## The shear strain between [001] and [110] at which ZnTe (zinc blende) reaches the mean nearest-neighbour distance I was after

My question here is simple: what shear strain between [001] and [110] brings the mean nearest-neighbour distance of ZnTe (zinc blende) to 2.603 Å, give or take 0.001 Å? To find out, I ran bond-order calculations in LAMMPS. The settings available to me were limited to 0, +2.25, +4.5 and +6.75 %.

I started at 0 % and got 2.611 Å. At the edge of the available range, the first setting gives a value above the target. The search is thus restricted to one side. Setting +4.5 % is tried next and yields 2.596 Å.

The linear estimate from the last two runs is about +2.4 %. The nearest setting I can use is +2.25 %, which gives 2.603 Å. That is close enough to the target of 2.603 Å, so the search ends after three runs.

For completeness, here are all the runs described above, in the order I made them.

```
strain (%),mean nearest-neighbour distance (Å)
0,2.611
4.5,2.596
2.25,2.603
```